## Progress on finding the pressure that gives MgS (rock salt) the wanted band gap

Using PBE in CP2K 2026.2, we searched for the pressure that brings the band gap of MgS (rock salt) to 2.84 eV, with a tolerance of 0.02 eV. The set of settings we were able to run comprises 0, 5, 10 and 15 GPa and nothing else.

The first run, at 0 GPa, gave 2.59 eV.

Since the first result was too low and had come from a setting at the edge of the range, every remaining candidate lay on a single side of it. The search moved to 10 GPa, and this run gave 2.83 eV.

The result matches the target of 2.84 eV within the tolerance, and with two runs made the search was finished.